**Thickness of a film with (11-20) faces as a handle on the electron affinity of MgZn2O3 (P3m1)**

Which thickness of a film with (11-20) faces gives MgZn2O3 (P3m1) an electron affinity of 4.18 eV, within 0.01 eV? Calculations with LDA in VASP 6.6.1 will tell us. The runs available to us cover 4.8, 6.4, 8 and 9.6 Å, and nothing in between.

We start at 6.4 Å and get 4.12 eV. Too low, then. With a single point there's no telling which direction helps, so we try 9.6 Å and get 4.25 eV. So the target lies between the results at 6.4 Å and 9.6 Å, and we try 8 Å, in between. That gives 4.18 eV. That is within the tolerance, so we stop.